### Crystals of space group I-4m2 screened by formation energy

The aim is to find, among 11 crystals of space group I-4m2, one with a formation energy of -3.530 eV/atom, within 0.100 eV/atom. Candidates are calculated one after another with LDA in Quantum ESPRESSO 7.5.

The volume per atom of each candidate is known from earlier calculations:

| candidate | volume per atom (Å³) |
|---|---|
| Al3AsP2 | 20.8 |
| LiLaSb2O7 | 13.2 |
| ZrNiRuSi2 | 14.0 |
| CsGaF4 | 17.8 |
| In3AsP2 | 25.5 |
| RbGaF4 | 15.8 |
| ZrHfSi2O8 | 10.6 |
| Ga3AsP2 | 20.3 |
| ZrTiO4 | 12.5 |
| KGaF4 | 14.3 |
| TiTaPN | 12.7 |

Earlier results for crystals of space group I-4m2 show that those with a larger volume per atom mostly have a higher formation energy. This guides the choice of the next candidate. The search starts with Al3AsP2, which gives -0.553 eV/atom. Too high. The search moves to a smaller volume per atom and takes ZrHfSi2O8 (10.6 Å³). Its result is -3.594 eV/atom. This crystal meets the target, which ends the search after two runs.